This section searches 12 crystals of space group P-1 that contain oxygen for one with a mean nearest-neighbour distance of 2.171 Å. A deviation of 0.030 Å is allowed. Each candidate is calculated separately with PET-MAD-S 1.6+D3(BJ) in UPET.

Each candidate has a known mean atomic mass. These values are given below.

```
candidate    mean atomic mass (u)
V2AlBiO8                     38.8
H6C14SN2OF2                  11.1
H5C9SClO                     11.6
H15C14SO                      7.5
H5C4SNO4                     10.9
TaVCdO6                      48.9
H2C6S2I2O                    31.4
H25C23NO4                     7.2
La4LuSc3O12                  52.9
NaH4C3N3O4                   11.3
Al2SiO5                      20.3
V2GaBiO8                     42.4
```

The choice of candidate follows earlier results. For crystals of space group P-1 that contain oxygen, the mean atomic mass and the mean nearest-neighbour distance mostly rise together.

The first crystal to be calculated is TaVCdO6. It gives 1.830 Å.

This result is too low. So the next candidate should have a higher mean atomic mass. I chose La4LuSc3O12, with a mean atomic mass of 52.9 u. It gives 2.154 Å.

This crystal meets the target. No further candidates need to be checked.